Using WC in GPAW, we calculate the band gap of 13 crystals that contain nitrogen one by one until one reaches 3.4 eV, within 0.1 eV. Before these calculations, the structures had been relaxed with another method, PBEsol.

Before the search begins, the mean atomic mass is already available for every candidate, as shown below.

```json
[
  {"candidate": "Sr2N", "structure": "R-3m", "mean atomic mass (u)": 63.08},
  {"candidate": "GaPN2O", "structure": "Cm", "mean atomic mass (u)": 28.94},
  {"candidate": "RuWN2", "structure": "P6_3/mmc", "mean atomic mass (u)": 78.23},
  {"candidate": "ScAl2GaN4", "structure": "Pm", "mean atomic mass (u)": 28.08},
  {"candidate": "AlGaIn2N4", "structure": "Cm", "mean atomic mass (u)": 47.80},
  {"candidate": "Ga2AsN", "structure": "F-43m", "mean atomic mass (u)": 57.09},
  {"candidate": "InAlN2", "structure": "I-42d", "mean atomic mass (u)": 42.45},
  {"candidate": "Ga5InSb5N", "structure": "Pmm2", "mean atomic mass (u)": 90.52},
  {"candidate": "Al3PN2", "structure": "P3m1", "mean atomic mass (u)": 23.32},
  {"candidate": "Al2GaN3", "structure": "Cmc2_1", "mean atomic mass (u)": 27.62},
  {"candidate": "Zn2SiGeN4", "structure": "Pc", "mean atomic mass (u)": 35.94},
  {"candidate": "LiFeN", "structure": "P6_3mc", "mean atomic mass (u)": 25.60},
  {"candidate": "VMoN2", "structure": "R-3m", "mean atomic mass (u)": 43.73}
]
```

For crystals that contain nitrogen, previous results suggest a simple guide: where the mean atomic mass is higher, the band gap is mostly smaller. The candidates are picked with this in mind.

The first calculation, for Zn2SiGeN4, gives a band gap of 2.7 eV. The value is too low. A lower mean atomic mass should help, so Al2GaN3 (27.62 u) is next. Its result is 3.3 eV. This crystal is the one that was looked for, so the search ends here.